This problem asks for the biaxial strain in the (110) plane that brings the volume per atom of Cs2RbF3 (I4/mmm) to 27.6 Å³, within 0.1 Å³. Each run is a PBE calculation in CP2K 2026.2. A run may be performed at each of the settings -1.2, 0, +1.2 and +2.4 %, but at no other setting.

A first run is made at 0 %. It gives 27.2 Å³. The current value is too low. It is known that stretching a crystal usually gives it more volume, so the search continues with +1.2 %, which yields 27.6 Å³. The result agrees with the target of 27.6 Å³ within the tolerance, so the search is complete after two runs.